Which of 10 crystals of three elements has a minimum direct gap of 2.284 eV, within 0.200 eV? We calculate the minimum direct gap for one candidate at a time, with PBE in GPAW. The crystal structures come from an earlier relaxation with PBEsol. For all candidates the mean atomic mass is known in advance. Here it is:

| candidate | mean atomic mass (u) |
|---|---|
| Al2CO (P-6m2) | 20 |
| Al2SbAs (F-43m) | 63 |
| AlNO4 (P3_221) | 17 |
| NaClO4 (Cmcm) | 20 |
| ScIn3O6 (R3) | 49 |
| Li5AgCl6 (P-3m1) | 30 |
| Mg4H7F (Amm2) | 10 |
| Sc2InN3 (I4/mmm) | 41 |
| MgCdS2 (P4/mmm) | 50 |
| TaCu3S4 (P-43m) | 62 |

We draw on earlier results for crystals of three elements. In these, a higher mean atomic mass mostly means a smaller minimum direct gap. That steers the choice.

MgCdS2 goes first. It gives 1.537 eV.

We need a higher value, so we move to a lower mean atomic mass. ScIn3O6 has 49 u and gives 2.337 eV.

That matches the target of 2.284 eV, and we stop here after two runs.